In this exercise, the maximum zone-centre phonon frequency without LO shift of 10 crystals that contain indium is calculated candidate by candidate with PET-OMAD-S in UPET, until one is found at 624.7 cm⁻¹ within 20.0 cm⁻¹. The bulk modulus of each candidate is known from earlier calculations and is listed in the following table.

| candidate | bulk modulus (GPa) |
|---|---|
| AlGa3In4N8 (Pm) | 152.9 |
| AlIn4P5 (I-4) | 68.1 |
| InBO3 (R-3c) | 161.2 |
| In4Sb3P (Cm) | 45.8 |
| NbInO4 (P2/c) | 168.4 |
| Ga5InAs4P2 (Pm) | 65.9 |
| AlIn2AsP2 (I-4m2) | 66.3 |
| InBP2 (P-4m2) | 99.8 |
| YSc3In2N6 (Amm2) | 179.9 |
| Ga3In2N5 (R3m) | 153.9 |

Among crystals that contain indium, a higher bulk modulus has mostly gone together with a higher maximum zone-centre phonon frequency without LO shift in earlier results. We use this tendency to choose among the candidates.

Starting with AlIn4P5, we obtain 402.1 cm⁻¹. This is too low, so a crystal with a higher bulk modulus is taken next: InBP2, with a bulk modulus of 99.8 GPa. It gives 630.0 cm⁻¹. The result matches the target of 624.7 cm⁻¹ within the tolerance, so this is the crystal we were looking for.